We now ask at which biaxial strain in the (11-20) plane the in-plane stress of InAlN2 (P3m1) reaches 3.101 GPa, to within 0.600 GPa, and we answer this with calculations using PBE in CP2K 2026.2. The only settings at which we can run the calculation are -2, -1, +1 and +2 %.

The search opens with a run at +2 %, which gives 5.869 GPa. So far the result is too high. Physics tells us that more stretching needs more tensile stress, and following that hint we move to -1 %, where the value comes out at -3.003 GPa.

If we draw a straight line through the last two results, it meets the target at roughly +1.1 %. We therefore run at +1 %, the closest setting available, and obtain 2.978 GPa. The result therefore lies close enough to the target of 3.101 GPa, and we stop after three runs.